## Crystals of three elements: locating a crystal with a prescribed density

We searched 11 crystals of three elements for a crystal whose density equals 2.96 g/cm³ to within 0.30 g/cm³, calculating one candidate at a time with MACE-MPA-0 in MACE.

The mean atomic mass was already known for every candidate and is listed below.

```
candidate     structure  mean atomic mass (u)
Ti2MoSi6           C222                 40.02
CaSO4            P6_222                 22.69
GaAlN2            P-4m2                 31.18
GaNi5P           P4/mmm                 56.31
HfIrAs     half-Heusler                148.54
NbMnN             I-4m2                 53.95
LiSbTe2              C2                 95.97
Ti3InN4           Pm-3m                 39.31
Ta3NbN4            P3m1                 86.47
HfTaC2            P-6m2                 95.87
Si7Ge8C              Cm                 49.35
```

For crystals of three elements, previous results indicated that a higher mean atomic mass was mostly accompanied by a higher density. This trend was used to choose the next candidate.

The search began with Ta3NbN4, which gave 11.31 g/cm³.

The next candidate, CaSO4, was chosen for its lower mean atomic mass of 22.69 u, because the previous value was too high. It gave 2.46 g/cm³.

The straight line through the previous two results reached the target at a mean atomic mass of about 26.29 u. Among those left, GaAlN2 was nearest, at 31.18 u, and its result was 4.64 g/cm³.

No further candidate was calculated. Taken together, the results and the search rule indicated mean atomic mass between 22.69 u and 31.18 u for the wanted crystal, yet no untried candidate had a value there. Of all the results, that of CaSO4 came closest, with 2.46 g/cm³.